Target: a formation energy of −0.4336 eV/atom, within 0.0900 eV/atom, among 11 crystals of four elements. Each candidate is calculated with MACE-MPA-0+D3(BJ) in MACE 0.3.16, one after the other. The known mean atomic mass of the candidates is as follows.

| candidate | mean atomic mass (u) |
|---|---|
| Ga2In6Te3Se5 (Pm) | 100.4 |
| ZrHfPb2O6 (Amm2) | 78.0 |
| CsPH2O4 (P2_1/m) | 28.7 |
| AlGaIn2S6 (Cm) | 51.9 |
| Ba5CaSb2N2 (I4/mmm) | 99.8 |
| Si2GeSnO8 (P3) | 31.3 |
| Sr2ScBiO6 (R-3) | 52.5 |
| TaNbV2Se10 (Cm) | 83.2 |
| Ca2MgHg3O6 (C2/m) | 66.9 |
| BaSrHf2O6 (I-42m) | 67.8 |
| Zn3Cd2HgTe6 (P3m1) | 115.6 |

The choice of candidate follows a trend from earlier results for crystals of four elements: where the mean atomic mass is higher, the formation energy is mostly higher as well.

1. First calculated is Ba5CaSb2N2. Its formation energy comes out as −0.8809 eV/atom.
2. The result is too low, so the next candidate has a higher mean atomic mass: Zn3Cd2HgTe6, with 115.6 u. It gives −0.3082 eV/atom.
3. To lower the result, the search moves to a lower mean atomic mass, choosing Ga2In6Te3Se5 (100.4 u). Its result is −0.4120 eV/atom.

The value meets the target −0.4336 eV/atom within the tolerance, so this crystal is the result of the search.